Among 9 crystals that contain tantalum, one with a volume per atom of 10.1 Å³ is sought. The tolerance is 0.3 Å³. Calculations use r2SCAN in GPAW 26.7.0 and cover one candidate per run.

The table lists the known mean atomic mass of each candidate.

```
candidate,mean atomic mass (u)
Ti3Ta2NbC6 (P2/m),55.87
Ta3NbCN3 (Cm),86.22
TiTa3Mo4 (Cmm2),121.81
TaNb3V2N6 (P3m1),53.80
Rb2TaNbO6 (Fm-3m),54.08
Ti2TaNbRu4 (P4/mmm),96.73
TaAlFe2 (Heusler),79.91
TaNbW2As8 (Cm),103.41
TaNb5 (F-43m),107.58
```

Earlier results cover crystals that contain tantalum. Within this group, the volume per atom is mostly larger when the mean atomic mass is higher. This trend guides the next choice.

Run 1: TaNbW2As8. Result: 17.6 Å³. Too high. The next pick is TaNb3V2N6, whose mean atomic mass is lower, at 53.80 u. It gives 10.1 Å³. This crystal is the one sought. The search ends after two runs.